At which biaxial strain in the (0001) plane does HfTiC (R3m) have a volume per atom of 14.920 Å³? Tolerance 0.020 Å³. Runs use MACE-MPA-0 in MACE 0.3.16. We can compute at -1, -0.5, 0, +0.5 and +1 % and at no other settings.

At 0 % the value is 14.729 Å³. So far the value is too low. We know that stretching a crystal usually gives it more volume. That points to +0.5 %, which gives 14.826 Å³.

From a straight line through the last two results: about +0.98 %. Nearest setting, +1 %, gives 14.924 Å³. Close enough to 14.920 Å³. Search done after three runs.